Which of 10 films with (001) faces has an electron affinity of 2.996 eV, within 0.100 eV? The search answers this by calculating one candidate at a time with PBEsol in Quantum ESPRESSO 7.5. Previous calculations provide the mean nearest-neighbour distance of all candidates. The table below lists them.

| candidate | crystal structure | film | mean nearest-neighbour distance (Å) |
|---|---|---|---|
| ZrTiO4(001) | I4_1/a | 7.8 Å | 1.8829 |
| AlGaInN3(001) | P2_1 | 14.7 Å | 1.9166 |
| TiO2(001) | I4_1/amd | 12.0 Å | 1.9277 |
| NaMgF3(001) | Pnma | 8.0 Å | 2.0151 |
| Sc2TaNbO8(001) | Immm | 10.3 Å | 1.9731 |
| CsI(001) | rock salt | 7.6 Å | 3.7512 |
| SrZrO3(001) | Pnma | 5.8 Å | 2.0790 |
| SrZnO2(001) | Pnma | 11.3 Å | 2.0537 |
| PbI2(001) | rutile | 9.5 Å | 3.0114 |
| BiS2(001) | C2/m | 4.4 Å | 2.3933 |

Among films with (001) faces, a larger mean nearest-neighbour distance mostly goes with a smaller electron affinity. The search uses this to pick candidates. Candidate 1 is TiO2(001), with an electron affinity of 4.790 eV. The target is lower than this. A larger mean nearest-neighbour distance is needed. PbI2(001), with 3.0114 Å, yields 3.867 eV. The result is too high. So the search turns to a larger mean nearest-neighbour distance. The choice is CsI(001), at 3.7512 Å. Its result is 1.476 eV. This search found no crystal that meets the target of 2.996 eV. After three runs, the expected mean nearest-neighbour distance lies between 3.0114 Å and 3.7512 Å. None of the candidates not yet tried has a value there. The closest result came from PbI2(001), at 3.867 eV.